The task is to determine the thickness of a film with (010) faces that brings the electron affinity of Zn2CdO3 (Imm2) to 5.57 eV ± 0.04 eV, by calculations with PBE in VASP. No setting other than 5.1, 10.2, 15.3 and 20.4 Å is available for a run.

The first run, at 10.2 Å, gives 5.31 eV.

A second point is needed, as the first is too low and says nothing about the trend. At 5.1 Å the value is 4.87 eV.

That step moved away from the target, so the search turns to 20.4 Å, on the opposite side. The result is 5.57 eV.

This is within the tolerance, and the search ends.